A target formation energy among crystals that contain titanium

Search among 12 crystals that contain titanium for a formation energy of -0.325 eV/atom, within 0.050 eV/atom. Each candidate is calculated separately with r2SCAN, using GPAW.

Earlier calculations give the mean nearest-neighbour distance for each candidate, as listed below.

```
candidate   structure  mean nearest-neighbour distance (Å)
Ti2TaMoSi4       Pmm2                                 2.61
Hf3Ti3C4         P3m1                                 2.17
TiTaN2           Imm2                                 2.18
ZrTiSi2          Pmmm                                 2.71
HfTiMo2S8        C2/m                                 2.44
Ti4Mo2CN        P-3m1                                 2.29
Ti2WGe6          C222                                 2.63
TiNbSi2Ge2         C2                                 2.58
ZrHf2TiSi4         Pm                                 2.56
Ti2TaN3           R32                                 2.17
TiGe2          I4/mmm                                 2.75
Ti3TaW4          Cmmm                                 2.73
```

Earlier results for crystals that contain titanium show that those with a larger mean nearest-neighbour distance mostly have a higher formation energy. This guides the choice of the next candidate.

1. The first candidate is Ti3TaW4. Its formation energy comes out at 0.016 eV/atom.
2. Since the value exceeds the target, we move to a smaller mean nearest-neighbour distance and take ZrHf2TiSi4, whose mean nearest-neighbour distance is 2.56 Å. The result is -0.859 eV/atom.
3. A line through the last two points meets the target at a mean nearest-neighbour distance of about 2.66 Å. Ti2WGe6, with 2.63 Å, lies closest and yields -0.244 eV/atom.
4. Fitting a straight line to the last two results gives a mean nearest-neighbour distance of roughly 2.62 Å. Of those left, Ti2TaMoSi4 (2.61 Å) is nearest, and its value is -0.356 eV/atom.

The result is within the tolerance, so this is the crystal that was looked for.